The aim is to identify one of 11 tin-doped crystals with a substitution energy of -0.8 eV, accurate to 0.2 eV, and MACE-MPA-0 calculations in MACE are carried out candidate by candidate. As a starting point, the change in volume per atom of every candidate is available from earlier calculations, and these values are given in the following table.

```
candidate   crystal structure                      defect  change in volume (%)
IrGe4                  P3_121  Sn-doped, cell of 30 atoms                  1.40
GaIn3O6                    R3  Sn-doped, cell of 40 atoms                  0.10
Al3InP4                 P-4m2  Sn-doped, cell of 32 atoms                 -0.21
AlGaGeO5                   Pc  Sn-doped, cell of 32 atoms                  2.29
Mg2TaN3                  C2/m  Sn-doped, cell of 36 atoms                  1.80
Ga4GeSb2Se              I-42m  Sn-doped, cell of 40 atoms                  0.03
HfPdSi                   Pnma  Sn-doped, cell of 24 atoms                  2.48
ScGaSiGeO7                 P1  Sn-doped, cell of 44 atoms                  2.41
Zr5Pb3               P6_3/mcm  Sn-doped, cell of 32 atoms                 -0.32
HfO2                 P4_2/nmc  Sn-doped, cell of 24 atoms                  0.51
In2SbP                    R3m  Sn-doped, cell of 28 atoms                 -0.04
```

For tin-doped crystals, earlier results show that the change in volume per atom and the substitution energy mostly rise together, with a larger change in volume per atom usually coinciding with a higher substitution energy, and the search made use of this.

The first candidate is Sn-doped Ga4GeSb2Se, whose substitution energy comes out as 0.5 eV. As the result exceeds the target, the search turns to a crystal with a smaller change in volume per atom, namely Sn-doped Zr5Pb3 (-0.32 %), and obtains -0.8 eV. This crystal is therefore the one that was sought, and the search ended there.